**Choice of the pressure for a prescribed volume per atom of MgGa2SiO6 (P-6m2)**

For MgGa2SiO6 (P-6m2), the pressure required for a volume per atom of 9.85 Å³ within 0.01 Å³ is located by successive PBEsol runs in VASP 6.6.1. Calculations are available only at the following settings: 0, 1.5, 3 and 4.5 GPa.

The first run, at 0 GPa, gives 10.04 Å³. It is known that pressure lowers the volume per atom. As the value so far is too high, the search moves to 1.5 GPa, which gives 9.94 Å³.

The linear estimate is 2.9 GPa. The nearest setting, 3 GPa, is calculated next and gives 9.85 Å³. The target of 9.85 Å³ is thus reached within tolerance after three runs.